I wanted to find out which of 8 crystals that contain lithium had an elastic constant C44 of 34.83 GPa, within 1.00 GPa. The candidates were calculated one at a time with optB88-vdW in VASP. The following table gives the volume per atom of the candidates, which had been calculated earlier.

<table>
<tr><th>candidate</th><th>volume per atom (Å³)</th></tr>
<tr><td>LiInAg2 (Heusler)</td><td>18.16</td></tr>
<tr><td>Li2Se (antifluorite)</td><td>18.06</td></tr>
<tr><td>Li2TiAl (Heusler)</td><td>14.75</td></tr>
<tr><td>Li2Te (antifluorite)</td><td>23.04</td></tr>
<tr><td>LiMgBi (half-Heusler)</td><td>26.36</td></tr>
<tr><td>LiAlAg2 (Heusler)</td><td>15.82</td></tr>
<tr><td>Li2S (antifluorite)</td><td>15.48</td></tr>
<tr><td>Li2O (antifluorite)</td><td>8.22</td></tr>
</table>

The choice was guided by earlier results for crystals that contain lithium, in which a larger volume per atom was mostly found together with a lower elastic constant C44.

The first calculation was for Li2Te, and the result was 21.57 GPa. To bring the value up, a candidate with a smaller volume per atom was needed. The choice was LiInAg2, at 18.16 Å³, and its result was 34.70 GPa. This matched the target of 34.83 GPa, and the search was stopped.